## Which of the crystals of space group Imma has the wanted shear modulus

So here's the problem: of 13 crystals of space group Imma, which one has a shear modulus of 19.8 GPa, to within 3.0 GPa? We'll compute the shear modulus one candidate at a time, with PBE in VASP.

Earlier calculations give us the volume per atom for each candidate. They are collected here:

```json
[
  {"candidate": "BaSrCl2F2", "volume per atom (Å³)": 22.286},
  {"candidate": "MgGa2O4", "volume per atom (Å³)": 10.523},
  {"candidate": "Cd2SnO4", "volume per atom (Å³)": 14.667},
  {"candidate": "CsAlSO", "volume per atom (Å³)": 24.595},
  {"candidate": "MgZnSnO4", "volume per atom (Å³)": 11.838},
  {"candidate": "MgZnGeO4", "volume per atom (Å³)": 10.585},
  {"candidate": "SnSeS", "volume per atom (Å³)": 26.281},
  {"candidate": "Mg2SnO4", "volume per atom (Å³)": 11.935},
  {"candidate": "HfSnS4", "volume per atom (Å³)": 24.062},
  {"candidate": "MgZnSiO4", "volume per atom (Å³)": 9.848},
  {"candidate": "TiSnO3", "volume per atom (Å³)": 12.267},
  {"candidate": "NbMo", "volume per atom (Å³)": 16.834},
  {"candidate": "TaW", "volume per atom (Å³)": 17.087}
]
```

Among crystals of space group Imma, a larger volume per atom has mostly gone with a lower shear modulus in earlier results, so we can use the volume per atom as a guide.

We start with MgZnSiO4, and its shear modulus comes out at 91.8 GPa.

The result is above the target, so we pick a crystal with a larger volume per atom, namely CsAlSO at 24.595 Å³, and get 26.4 GPa.

Using a straight line through the two latest results, we'd want a volume per atom of about 26.083 Å³. Among those left, SnSeS is nearest at 26.281 Å³, and its result is 21.7 GPa.

This result falls within the tolerance, which makes this crystal the one being looked for.